Question: which of the 16 crystals of space group P-43m reaches an electronic permittivity of 5.308, within 0.200? It is answered by calculating one candidate at a time with PBEsol in VASP.

Given data: the band gap of every candidate, taken from earlier calculations.

```
candidate,band gap (eV)
NaAg3I4,1.69
AlB3N4,3.43
Mg3CdS4,2.62
Na3NbS4,2.86
Mg4TiN4,2.33
RbK3Na4Te4,2.00
NbCu3Se4,1.33
NbAg3Se4,1.39
MgBe3Se4,2.59
Na3AsS4,2.72
LiGaF4,5.57
MgZn3Se4,1.47
NbCu3S4,1.65
NbCu3Te4,0.88
Mg3BeSe4,2.60
NbAg3S4,1.67
```

Guide for the choice: in earlier results for crystals of space group P-43m, the electronic permittivity is mostly lower where the band gap is larger.

First comes NbCu3Se4. Its electronic permittivity is 7.831. The result lies above the target, so Mg3BeSe4, whose band gap is larger at 2.60 eV, is tried. It gives 5.135. This is the crystal that was looked for, so the search ends here.